Search among crystals of two elements for a given minimum direct gap

Which of 11 crystals of two elements has a minimum direct gap of 4.22 eV, within 0.20 eV? We calculate the minimum direct gap for one candidate at a time with mBJ in VASP 6.6.1. The crystal structures were relaxed with PBE before these calculations. The mean atomic mass is already known for each candidate:

```
candidate    structure  mean atomic mass (u)
WO3             P2_1/c                    58
NiF2            rutile                    32
ZrSe2         P4_2/nmc                    83
AlSb          wurtzite                    74
AlN           wurtzite                    20
SiGe              Pmm2                    50
AlN            WC type                    20
MgTe       zinc blende                    76
GeO2            rutile                    35
TiO2            P6_222                    27
CaC2            I4/mmm                    21
```

Earlier results for crystals of two elements show that those with a higher mean atomic mass mostly have a smaller minimum direct gap. This guides the choice.

1. We start with AlN (wurtzite). It gives 5.21 eV.
2. This is too high. So a crystal with a higher mean atomic mass is next: GeO2, with 35 u. It gives 3.06 eV.
3. Linear estimate: a mean atomic mass of about 27 u. Nearest remaining candidate: TiO2 (27 u). Result: 4.27 eV.

The target is met by TiO2, with 4.27 eV, after three runs.